## Which of the crystals that contain antimony has the wanted basal-plane lattice thermal conductivity at 300 K

The task is to find which of 11 crystals that contain antimony has a basal-plane lattice thermal conductivity at 300 K of 9.4 W/(m K), to within 0.4 W/(m K). We work through the candidates one by one. The calculations use PBEsol in the unnamed code.

For each candidate, the transverse speed of sound is already known from earlier calculations. The table shows these values.

| candidate | transverse speed of sound (km/s) |
|---|---|
| In6SbP5 (P3m1) | 2.3 |
| In4SbAsP2 (I-42m) | 2.2 |
| Al5Sb3P2 (R3m) | 3.0 |
| AlGa2InSb4 (P3m1) | 2.2 |
| In5Sb4As (R3m) | 1.9 |
| AlGaSbAs (P3m1) | 2.6 |
| Ga5Sb3P2 (R3m) | 2.7 |
| In5Sb3P2 (R3m) | 2.0 |
| AlGaIn2Sb4 (P-4m2) | 2.1 |
| Zn2SiGeSb4 (I-4) | 2.4 |
| Al3GaIn2Sb6 (P3m1) | 2.2 |

Earlier results for crystals that contain antimony show a trend. Those with a higher transverse speed of sound mostly have a higher basal-plane lattice thermal conductivity at 300 K. I used this to choose the next candidate. For AlGaIn2Sb4, the first candidate, we get 12.1 W/(m K). The result is above the target. The next candidate should have a lower transverse speed of sound. We choose In5Sb4As, at 1.9 km/s. It gives 9.3 W/(m K). It meets the target within the tolerance. The search needed two runs to find this crystal.